ReB2 (P6_3/mmc): lattice parameter a against pressure

The target is a lattice parameter a of 2.8952 Å for ReB2 (P6_3/mmc), within 0.0010 Å. The setting to vary is the pressure. Each run uses r2SCAN in VASP. Runs are possible only at 0, 2, 4 and 8 GPa.

Start at 0 GPa. The result is 2.9070 Å. The result is too high. Recall that pressure usually shortens the lattice parameters. We therefore try 2 GPa and get 2.9007 Å.

From the last two runs, a straight line puts the target at about 3.7 GPa. The nearest setting is 4 GPa. There we get 2.8946 Å. This is within the tolerance of the target value. We stop here after three runs.